We searched among 14 crystals of four elements for one with a minimum direct gap of 3.19 eV, within 0.10 eV, calculating the minimum direct gap of one candidate at a time with HSE06 in VASP 6.6.1.

The table below lists the mean nearest-neighbour distance of each candidate, taken from earlier calculations.

| candidate | structure | mean nearest-neighbour distance (Å) |
|---|---|---|
| InCdAsTe | R3m | 2.69 |
| NaMg4As2P | P4/mmm | 2.74 |
| SrCaSn2O6 | P4/mmm | 2.18 |
| CdCu2SnS4 | I-42m | 2.38 |
| ZnHgSeS | P3m1 | 2.43 |
| CaGaAsO | P6_3mc | 2.13 |
| NaMg2AlSe4 | I-42m | 2.49 |
| CaSn2PbO6 | P4/mmm | 2.19 |
| MgHg3Se2S2 | R3m | 2.58 |
| Ba2ZrSnO6 | Fm-3m | 2.24 |
| CuAgBi2O4 | P-6m2 | 2.05 |
| AlGaAg2Te4 | Pc | 2.68 |
| AlCd2AgS4 | I-42m | 2.37 |
| AlHgNO | Pmma | 1.86 |

For crystals of four elements, earlier results indicated that a larger mean nearest-neighbour distance mostly went with a smaller minimum direct gap. We used this to choose among the candidates.

Starting with ZnHgSeS, we found a minimum direct gap of 1.23 eV. The value lay below the target, so the search moved to a smaller mean nearest-neighbour distance. For CuAgBi2O4, with 2.05 Å, the calculation gave 2.84 eV. The last value fell short of the target, so AlHgNO, with its smaller mean nearest-neighbour distance of 1.86 Å, was calculated next, giving 3.24 eV. The value was close enough to 3.19 eV, and the search stopped with this crystal.